## Adjustment of the volume per atom of W2MoO9 (Cmmm) through the biaxial strain in the (001) plane

Runs at different values of the biaxial strain in the (001) plane were performed with PET-OMat-S in UPET in order to bring the volume per atom of W2MoO9 (Cmmm) to 15.9 Å³, within 0.1 Å³. Runs are possible at 0, +1.5, +3 and +4.5 % only, and no other settings were considered.

The search is started at +3 %, which yields 16.4 Å³. It is known that stretching a crystal usually gives it more volume. With the value so far too high, +1.5 % was therefore calculated next, giving 15.9 Å³. The target value, 15.9 Å³, is thus reached within the tolerance, and the search was stopped.